A volume per atom of 14.76 Å³, within 0.01 Å³, was sought for Ba2IrO4 (I4/mmm) by varying the strain along [100] under uniaxial stress. All runs were performed with LDA in SIESTA. Runs are restricted to the settings -1.5, 0, +1.5 and +3 %.

At -1.5 %, the first calculation yielded 14.60 Å³. The result up to this point was too low. This, together with the fact that stretching a crystal usually gives it more volume, led to 0 % being calculated next, and 14.68 Å³ was obtained.

A linear estimate from the last two runs places the target near +1.5 %. The run was made at +1.5 %, the closest setting available, and gave 14.77 Å³. The target of 14.76 Å³ was thus met within the tolerance, and no further runs were made.